## Finding the share of Sb replaced by Bi that gives V3Sb2 (R-3m) the wanted volume per atom

Goal: find the share of Sb replaced by Bi at which V3Sb2 (R-3m) has a volume per atom of 17.476 Å³, give or take 0.060 Å³. Method: LDA in CP2K 2026.2. Calculations were possible at 0, 25, 50, 75 and 100 %, and at no other settings.

The first calculation, at 0 %, gives 17.046 Å³.

First run: an extreme setting, and the value is too low. There is nothing further out in that direction, so the search moves the other way. 25 % gives 17.256 Å³.

Drawing a straight line through the last two results puts the target near 51 %. I ran the nearest setting, 50 %, and got 17.456 Å³.

This one is inside the tolerance, and the search ends with three runs.